Finding the biaxial strain in the (001) plane that gives Fe2CoRh (Cmcm) a chosen density

In this part I wanted to find out at which biaxial strain in the (001) plane the density of Fe2CoRh (Cmcm) reaches 8.88 g/cm³, within 0.02 g/cm³. To answer this I ran calculations with PBE in VASP. I could only run the calculations at -1.5, 0, +1.5 and +3 %.

My first run, at -1.5 %, gave 9.20 g/cm³. Because stretching a crystal usually lowers its density, and my value was too high, I tried 0 % next and obtained 9.04 g/cm³. From a linear estimate based on the last two runs, the target should be at about +1.5 %. I ran the closest available setting, +1.5 %, and got 8.88 g/cm³. The result is within the tolerance, which ended the search after three runs.